## Biaxial strain in the (100) plane required for a target electronic permittivity in SrTi2PbO6 (Pmm2)

The question here is at which biaxial strain in the (100) plane the electronic permittivity of SrTi2PbO6 (Pmm2) reaches 6.41, within 0.01. Calculations with PBEsol in VASP are used to answer it. The available settings are limited to 0, +0.8, +1.6 and +2.4 %, and no runs are possible between or beyond them.

The search begins at 0 %. The result is 6.71. The starting setting sat at the edge of what is available, and the value it produced is too high. That leaves only settings on one side. Running +0.8 % next gives 6.61. Drawing a straight line through the last two results gives about +2.40 % for the target. The closest setting that can be run is +2.4 %. It gives 6.41. This is within the tolerance, so the search ends here after three runs.